At which biaxial strain in the (0001) plane does the minimum direct gap of CsMgCl3 (P6_3/mmc) come to 5.55 eV, within 0.01 eV? This is determined with revPBE in Quantum ESPRESSO. Prior to these calculations, the structures were relaxed with PBE. Computations were restricted to -3.6, -2.4, -1.2 and 0 %.

Starting at −1.2 %, the result is 5.44 eV.

This falls short of the target, and a single point does not show which way to move. A run at −3.6 % gives 5.55 eV.

The result matches the target of 5.55 eV within tolerance, and no further runs are needed.